WSiGe (Cm): finding the strain along [010] under uniaxial stress that gives a chosen volume per atom

Goal: find the strain along [010] under uniaxial stress at which WSiGe (Cm) has a volume per atom of 13.87 Å³ (±0.02 Å³). All runs used r2SCAN in VASP 6.6.1. Runs are only available at -4.5, -3, -1.5 and 0 %.

The first run, at -3 %, gives 13.99 Å³. Since stretching a crystal usually gives it more volume and the value so far is too high, -4.5 % is the next setting to try. It gives 13.88 Å³. That meets the target of 13.87 Å³ within the tolerance, so no further runs are needed.